**Matching a target minimum direct gap within a set of crystals that contain silicon**

Which of 12 crystals that contain silicon has a minimum direct gap of 0.94 eV, within 0.20 eV? We calculate the minimum direct gap one candidate at a time with rSCAN in VASP. Structural relaxation was done in a separate step with PBE, ahead of these calculations.

Here are the candidates together with their known mean atomic mass.

| candidate | structure | mean atomic mass (u) |
|---|---|---|
| HfSiO4 | P6_3mc | 45.10 |
| Si7Ge | R3m | 33.65 |
| HfSi2PbO8 | I-4m2 | 47.49 |
| SiGeO4 | C2 | 27.45 |
| SiGeO4 | F-43m | 27.45 |
| Y2Si3As4O3 | P-42_1m | 50.81 |
| BaSi2 | Pnma | 64.50 |
| TiSiO4 | P6_3mc | 23.32 |
| LaTaSi2O8 | I-4m2 | 42.00 |
| SiGe | Cm | 50.36 |
| ZrTiSi2O8 | P1 | 26.94 |
| Li2HgSi2O6 | R-3 | 33.33 |

Earlier results give us a hint for crystals that contain silicon. Those whose mean atomic mass is higher mostly have a minimum direct gap that is smaller, so we pick candidates with that in mind.

Our first calculation is for Y2Si3As4O3, and it gives a minimum direct gap of 1.60 eV. Since the result is above the target, we pick a crystal with a higher mean atomic mass, namely BaSi2 (64.50 u). It gives 1.09 eV. That lies close enough to 0.94 eV, so this is the crystal the search was meant to find.